At which biaxial strain in the (110) plane does the volume per atom of SiGe (zinc blende) come to 23.19 Å³, to within 0.06 Å³? Calculations with GFN1-xTB in tblite are used to find out. Settings other than -1.2, 0, +1.2 and +2.4 % cannot be run.

At -1.2 %, the calculated value is 22.80 Å³. The last value is too low. Because stretching a crystal usually gives it more volume, the search moves to +1.2 %. The result there is 23.52 Å³. The linear estimate is +0.1 %. The next run is therefore at 0 %, and it gives 23.15 Å³. The deviation from the target is within the tolerance, which ends the search.